What strain along [100] under uniaxial stress gives Ga3Sb2As (Imm2) the volume per atom we are after

The aim here is to find the strain along [100] under uniaxial stress at which Ga3Sb2As (Imm2) has a volume per atom of 27.556 Å³, give or take 0.020 Å³, using calculations with PBE in the unnamed plane-wave code. Any answer has to come from a short list, since runs are available at -2.4, -1.6, -0.8 and 0 % and nowhere in between.

The first run, at 0 %, gives 27.805 Å³. So far the value is too high. Since stretching a crystal usually gives it more volume, the next setting to try is -0.8 %, which gives 27.678 Å³.

A linear estimate from the last two runs points to roughly -1.57 %, so the next run is at -1.6 %, the nearest available, giving 27.550 Å³. This falls within the tolerance of the target, and the search ends after three runs.